Among 10 sheets that contain carbon, a crystal with a density of states near the Fermi level of 0.21 states/eV per atom within 0.01 states/eV per atom is sought. The density of states near the Fermi level is calculated for one candidate at a time, with rev-vdW-DF2 in VASP.

For each candidate, the mean nearest-neighbour distance has been obtained in earlier calculations. The values are as follows.

\begin{tabular}{lrr}
\hline
candidate & form & mean nearest-neighbour distance (Å) \\
\hline
B2TeC & 4 layers & 1.79 \\
Si4SnPbC4 & 2 layers & 2.03 \\
Ge2C3 & 2 layers & 1.81 \\
Si2SnC3 & 2 layers & 1.84 \\
SiPb3C2 & 2 layers & 2.26 \\
GePbTeC & 3 layers & 2.29 \\
Si4Ge2SnC3 & single layer & 2.04 \\
Ge2PbC3 & 2 layers & 1.96 \\
SiSnPbC & 2 layers & 2.21 \\
VInGeC & 4 layers & 2.32 \\
\hline
\end{tabular}

The choice is guided by earlier results for sheets that contain carbon, in which a larger mean nearest-neighbour distance mostly came with a higher density of states near the Fermi level. The search starts with Si4SnPbC4, which gives 0.16 states/eV per atom. As the last value lies below the target, SiSnPbC, with a larger mean nearest-neighbour distance of 2.21 Å, follows. It yields 0.27 states/eV per atom. As the last value lies above the target, Si4Ge2SnC3, with a smaller mean nearest-neighbour distance of 2.04 Å, follows. It yields 0.18 states/eV per atom. The search is closed without a match. A mean nearest-neighbour distance between 2.04 Å and 2.21 Å is called for by the results and the search rule, but none of the untried candidates lies in that interval. The nearest value was found for Si4Ge2SnC3 (0.18 states/eV per atom).